# Adjusting the lattice parameter c of Pt2Si (I4/mmm) by pressure

Using r2SCAN in VASP 6.6.1, we look for the pressure at which Pt2Si (I4/mmm) reaches a lattice parameter c of 5.942 Å, allowing a deviation of 0.005 Å. Runs exist for 0, 2.5, 5 and 10 GPa and for no other settings, so the question has to be answered on this grid.

The search begins at 0 GPa, where the value is 5.968 Å. As pressure usually shortens the lattice parameters, and the present value is too high, the search moves towards 2.5 GPa. With this setting we obtain 5.939 Å.

The result therefore meets the target of 5.942 Å within the tolerance, and we end the search. By interpolation between the runs, exactly 5.942 Å corresponds to about 2.24 GPa.